Finding a crystal with a required minimum direct gap among films with (110) faces that contain oxygen

The task is to find, among 12 films with (110) faces that contain oxygen, a crystal whose minimum direct gap is 4.8 eV, allowing a deviation of 0.1 eV. We calculate the candidates one after another with PBEsol in VASP. The table below lists the mean nearest-neighbour distance of each candidate, as known from earlier calculations.

| candidate | crystal structure | film | mean nearest-neighbour distance (Å) |
|---|---|---|---|
| Zn2SiO4(110) | I-42d | 5.0 Å | 1.704 |
| Be3Te2O(110) | – | 12 Å, O at the surface | 2.065 |
| LuPO4(110) | I4_1/amd | 9.6 Å | 1.663 |
| BaSrO2(110) | P4/mmm | 8.0 Å | 2.570 |
| HfO2(110) | I4_1/amd | 5.6 Å | 1.947 |
| Mg3ZnO4(110) | P4/mmm | 6.3 Å | 2.097 |
| CdO(110) | zinc blende | 10.8 Å | 2.151 |
| ZrHfO4(110) | I4_1/a | 7.1 Å | 2.006 |
| HfSnO4(110) | I4_1md | 7.2 Å | 1.999 |
| LiInO2(110) | I4_1/amd | 4.6 Å | 2.023 |
| LuNbO4(110) | I4_1/amd | 7.6 Å | 1.906 |
| Cd2As2SO6(110) | – | 11 Å, S at the surface | 1.835 |

It helps to know a trend seen in earlier results for films with (110) faces that contain oxygen: a larger mean nearest-neighbour distance usually comes with a smaller minimum direct gap. We rely on this trend when picking candidates.

A first calculation is made for Zn2SiO4(110). The result is 2.8 eV. We are below the target, so we look for a smaller mean nearest-neighbour distance. The choice falls on LuPO4(110), with 1.663 Å, which gives 4.7 eV. With this result we have found the crystal we were looking for, and no further candidates need to be examined.